### Screening crystals of space group Pmmm to match a target longitudinal speed of sound

In this example we had 11 crystals of space group Pmmm and wanted to find one with a longitudinal speed of sound of 3.959 km/s, within 0.100 km/s. We calculated the longitudinal speed of sound with MACE-MPA-0 in MACE 0.3.16, one candidate at a time.

The following table shows the mean nearest-neighbour distance for each candidate, taken from earlier calculations.

| candidate | mean nearest-neighbour distance (Å) |
|---|---|
| Ta2AgAu | 2.830 |
| CoCu2Ag | 2.558 |
| YScInN3 | 2.313 |
| Na3InO2 | 2.275 |
| MnPd2Pt2Ru3 | 2.672 |
| NiIr3Si8 | 2.414 |
| Co2PdPt | 2.656 |
| ZrTiSi2 | 2.681 |
| Zr2TiNbN4 | 2.215 |
| Zr2Al12WMo | 2.709 |
| SnSiO4 | 1.893 |

Our choice was guided by earlier results for crystals of space group Pmmm. In those, a larger mean nearest-neighbour distance had mostly come with a lower longitudinal speed of sound.

We began with Zr2TiNbN4 and obtained a longitudinal speed of sound of 7.817 km/s. The last value was too high, so we looked for a larger mean nearest-neighbour distance. With 2.830 Å, Ta2AgAu fit, and it gave 4.024 km/s. Its result fell within the tolerance of the target, and we ended the search after two runs.